# Finding the biaxial strain in the (010) plane that gives WMoN2 (Pmm2) the wanted mean nearest-neighbour distance

This entry searches for the biaxial strain in the (010) plane at which the mean nearest-neighbour distance of WMoN2 (Pmm2) is 2.148 Å, allowing 0.001 Å. LDA calculations in VASP 6.6.1 supply the values. The setup allows runs at -1, -0.5, 0, +0.5 and +1 %, with no settings in between or beyond these.

The run at +0.5 % comes out at 2.156 Å. The value so far is too high. Since stretching a crystal usually moves its atoms apart, the next run moves to 0 %, which gives 2.153 Å.

Linearly, the last two runs point to about -0.83 %. The run at -1 %, as close as the settings allow, gives 2.148 Å. This lies within the tolerance of the target, so the search ends here.